Using GPAW with PBE+D3(BJ), the ionisation energy was computed candidate by candidate to find which of 8 films with (110) faces comes to 6.472 eV within 0.060 eV. For every crystal, the structure entering these calculations had first been relaxed with LDA. Each candidate's band gap has been obtained in earlier calculations. The values are summarised in the following table.

| candidate | crystal structure | film | band gap (eV) |
|---|---|---|---|
| ZnSnP2(110) | I-42d | 7.9 Å | 0.7 |
| Si2N2O(110) | Cmc2_1 | 18.7 Å | 3.8 |
| SiS2(110) | I-42d | 5.7 Å | 2.1 |
| MgO(110) | – | 8 Å, Mg at the surface | 2.8 |
| Mg3Cd2O5(110) | – | 8 Å, Cd at the surface | 0.9 |
| SiO2(110) | rutile | 5.9 Å | 4.2 |
| BeSe(110) | zinc blende | 3.6 Å | 4.9 |
| GaSb(110) | zinc blende | 12.8 Å | 0.5 |

The choice of candidates was guided by earlier results for films with (110) faces, in which those with a larger band gap mostly show a higher ionisation energy. Calculation starts with GaSb(110), which gives 4.459 eV. Since the value falls short, a candidate with a larger band gap comes next. That is Si2N2O(110) (3.8 eV), which gives 6.471 eV. Hence this crystal is the one being looked for, and no further candidates need to be examined.